Among 9 crystals of space group P3m1 that contain tin, the aim is to find a crystal with a mean nearest-neighbour distance of 2.5331 Å, within 0.0200 Å. Each candidate is calculated in turn, using vdW-DF-cx in SIESTA 5.4.2. Each candidate's mean atomic mass is already known and serves as a guide. The values are listed below.

| candidate | mean atomic mass (u) |
|---|---|
| GeSn4C | 93 |
| NbMoSnSe6 | 87 |
| In2Ag3Au3Sn | 140 |
| SrCdSnH2 | 64 |
| TiTa2Sn2Se10 | 96 |
| Sn2PbSe2S | 106 |
| SiSn | 73 |
| CdSn2Se2S | 90 |
| Cu2SnPbS5 | 68 |

In earlier results for crystals of space group P3m1 that contain tin, crystals whose mean atomic mass is higher mostly have a mean nearest-neighbour distance that is larger, which serves as a guide for the selection.

For Sn2PbSe2S, the first crystal calculated, the mean nearest-neighbour distance is 2.9798 Å. Since the result lies above the target, a crystal with a lower mean atomic mass is taken next: Cu2SnPbS5, at 68 u, which gives 2.5462 Å. Since the result lies within the tolerance around the target of 2.5331 Å, this crystal is the one sought, and the search is complete.